Finding a crystal with a given formation energy among crystals that contain zinc

We have 11 crystals that contain zinc and want the one with a formation energy of -1.2230 eV/atom, allowing 0.0700 eV/atom. The formation energy is calculated with PBE+D3(BJ) in VASP for one candidate at a time. The following table shows the volume per atom for all candidates, known from earlier calculations.

\begin{tabular}{lr}
\hline
candidate & volume per atom (Å³) \\
\hline
Zn2GeP2Cl2 (C2) & 22.244 \\
ZnSnS2 (Cm) & 21.051 \\
ZnBe10CdO12 (P1) & 7.921 \\
ZnSe (P4/nmm) & 21.528 \\
ZnSnO2 (P3m1) & 15.350 \\
ZnGa2S4 (spinel) & 18.491 \\
ZnS (zinc blende) & 19.462 \\
Zn2SbBr (R3m) & 28.644 \\
MgZnSnO4 (Pmc2\_1) & 11.571 \\
ZnSnTe2 (R3m) & 32.004 \\
MgZnSn2O4 (I4mm) & 16.955 \\
\hline
\end{tabular}

Earlier results for crystals that contain zinc show that those with a larger volume per atom mostly have a higher formation energy. We use this to guide the choice.

Our first run is for MgZnSnO4, which gives -1.9402 eV/atom.

Since we are below the target, we move to a larger volume per atom and try ZnGa2S4, with a volume per atom of 18.491 Å³. This gives -0.7412 eV/atom.

From a linear estimate based on the last two runs, the target should lie at a volume per atom near 15.710 Å³. The closest candidate left is ZnSnO2, with 15.350 Å³. Its result is -1.1752 eV/atom.

This is within the tolerance, so this crystal is the one we were looking for.